Calculations with r2SCAN, performed in VASP, are used to determine the pressure at which the lattice parameter c of NaLiMg2F6 (Amm2) equals 9.35 Å to within 0.02 Å. Calculations are available only at the following settings: 0, 2.5, 5 and 10 GPa.

The search begins at 0 GPa, where the result is 9.61 Å.

So far the value is too high. It is known that pressure usually shortens the lattice parameters. The search therefore moves to 5 GPa, and the result is 9.34 Å.

This agrees with the target of 9.35 Å within the tolerance, and the search ends after two runs.

Interpolated between the runs, the setting that gives exactly 9.35 Å lies near 4.81 GPa.